Finding the biaxial strain in the (001) plane that gives TiWO4 (Pmn2_1) a chosen volume per atom

The question is which biaxial strain in the (001) plane brings the volume per atom of TiWO4 (Pmn2_1) to 10.78 Å³, within 0.02 Å³. Runs with PBEsol in CP2K 2026.2 are used to find it. The calculations are available only at the following settings: -2, -1, 0, +1 and +2 %.

The initial setting is +2 %. It gives 10.86 Å³. It is known that stretching a crystal usually gives it more volume. With the current value too high, this fixes the side on which the next setting lies. The run at 0 % gave 10.72 Å³. Drawing a straight line through the last two points places the target near +0.9 %. At +1 %, the nearest setting, the result is 10.79 Å³. The target was 10.78 Å³, and this result lies within the tolerance. The search therefore ends.